This memo describes a search among 17 crystals of three elements for a crystal whose formation energy is -1.022 eV/atom, within 0.090 eV/atom. Each candidate is calculated in turn with PBE in SIESTA 5.4.2.

The table below lists the volume per atom of every candidate, taken from earlier calculations.

```
candidate	structure	volume per atom (Å³)
YSc4N5	R-3m	12.171
ZrTi3O8	Cmmm	11.248
CuRuW2	I4/mmm	14.576
Zr3Ti2N5	I4/mmm	11.339
Cu2AgIr	P3m1	14.217
MnCdS2	R3m	24.162
CoAuSn2	R3	20.388
ZnCuO2	P3m1	12.048
CuPtIr	P3m1	14.210
VSiGe	F222	13.926
TaNbSe5	I4mm	40.018
NbWSi4	Cmmm	14.245
ZnAlAu	half-Heusler	18.713
SiCO4	C2	13.195
Al4RhIr3	Im-3m	13.724
LiAsSe2	Cc	22.631
YGa4N5	R-3m	10.906
```

Since earlier results for crystals of three elements mostly pair a larger volume per atom with a higher formation energy, the volume per atom of each candidate serves as a guide to its formation energy.

1. A first calculation for TaNbSe5 gives a formation energy of -0.248 eV/atom.
2. Since the value is too high, the next choice is LiAsSe2, with a smaller volume per atom of 22.631 Å³. The result is -0.592 eV/atom.
3. This is too high, so the next candidate has a smaller volume per atom: ZnAlAu, whose volume per atom is 18.713 Å³. It gives -0.291 eV/atom.
4. The result for ZnAlAu moved away from the target, against the rule of thumb, so the volume per atom does not settle the matter on its own. The search continues. Since the value is too high, the next choice is SiCO4, with a smaller volume per atom of 13.195 Å³. The result is -1.918 eV/atom.
5. From the last two results, a straight line reaches the target at a volume per atom of roughly 16.234 Å³. The remaining candidate closest to this is CuRuW2, at 14.576 Å³, and it gives 0.256 eV/atom.
6. The result is above the target. We therefore move to a crystal with a smaller volume per atom, namely Al4RhIr3 (13.724 Å³), which gives -0.968 eV/atom.

With this result, the search for a crystal near -1.022 eV/atom is complete.